Calculations with G0W0@LDA, performed with ABINIT, are used to establish at which pressure the minimum direct gap of CaO (rock salt) comes to 6.544 eV within 0.009 eV. Relaxation of the crystal structures had been carried out with r2SCAN before the present calculations were made. The settings open to calculation are restricted to 0, 4, 8 and 12 GPa.

The starting point is 0 GPa, for which 6.607 eV is found.

A value that is too high was obtained in the first run, which used the end point of the range of settings. The remaining settings all lie on one side of it, and 4 GPa is taken next. It gives 6.592 eV.

The last step went in the right direction but not far enough, so the next run is made at 8 GPa. It gives 6.569 eV.

A linear estimate from the last two runs places the target at about 12.3 GPa. The run is therefore made at 12 GPa, the nearest available setting, and yields 6.524 eV.

The target of 6.544 eV lies between the results for the neighbouring settings 8 GPa and 12 GPa, but neither result falls within the tolerance. The closest is obtained at 12 GPa, with 6.524 eV. A linear interpolation between the two results reaches the target at about 10.2 GPa.